Finding the biaxial strain in the (001) plane that gives BaSrZrTiO6 (F-43m) a target density

Task: find the biaxial strain in the (001) plane at which the density of BaSrZrTiO6 (F-43m) reaches 5.754 g/cm³, within 0.010 g/cm³. Each run calculates the density with rigid-ion Morse in LAMMPS. Only the settings -2, -1, 0, +1 and +2 % are available for runs.

Starting at −2 %, the result is 5.811 g/cm³. The current value is too high. Since stretching a crystal usually lowers its density, the next run uses 0 %, which gives 5.685 g/cm³. A straight line through the last two runs reaches the target at about −1.1 %. The nearest available setting, −1 %, gives 5.749 g/cm³. That is close enough to 5.754 g/cm³, and no further runs are made.